Which of 13 crystals that contain zinc has a shear modulus of 70 GPa, within 2 GPa? Shear modulus is calculated one candidate at a time with SevenNet-0 in SevenNet. The volume per atom of each candidate is known from earlier calculations.

\begin{tabular}{lrr}
\hline
candidate & structure & volume per atom (Å³) \\
\hline
ZnCd6Hg3Te8Se2 & C2 & 34.491 \\
Ti2ZnNiO6 & R3 & 10.519 \\
MgZr4ZnO10 & Amm2 & 14.004 \\
MgZnCd3Te5 & R3m & 34.585 \\
Zn2Al3 & C2/m & 16.186 \\
Zn2SO & P-4m2 & 15.918 \\
MnZnNiRh & Pmmm & 13.202 \\
Mg4Zn3O7 & R-3m & 9.878 \\
K2ZnH4 & I4/mmm & 14.561 \\
Li2ZnGe & Cmcm & 17.015 \\
Zn5Cd3Se3S5 & Cm & 23.610 \\
ZnSnO3 & R3c & 11.750 \\
Zn5Te3Se2 & Cm & 27.090 \\
\hline
\end{tabular}

Among crystals that contain zinc, a larger volume per atom has mostly gone with a lower shear modulus in earlier results. The choice follows this. Start with Ti2ZnNiO6. Its shear modulus is 53 GPa. The value lies below the target, and a candidate with a smaller volume per atom is taken: Mg4Zn3O7 (9.878 Å³), which gives 70 GPa. This crystal meets the target of 70 GPa within tolerance. Search ends.